The task is to find the thickness of a film with (110) faces giving W (bcc) a density of states near the Fermi level of 0.764 states/eV per atom, to within 0.010 states/eV per atom. Runs are done with WC in FLEUR MaX-R8.1. Structures come from an earlier relaxation with PBE. Only the settings 4.5, 6.8, 9 and 11.3 Å are available for runs.

We start at 11.3 Å and obtain 0.724 states/eV per atom.

Since the first run, at an extreme setting, came out too low, settings on only one side are left. Next: 6.8 Å, giving 0.917 states/eV per atom.

The target is bracketed by 6.8 Å and 11.3 Å. At 9 Å, between them, the result is 0.765 states/eV per atom.

That lies within tolerance of the target of 0.764 states/eV per atom. The search ends after three runs.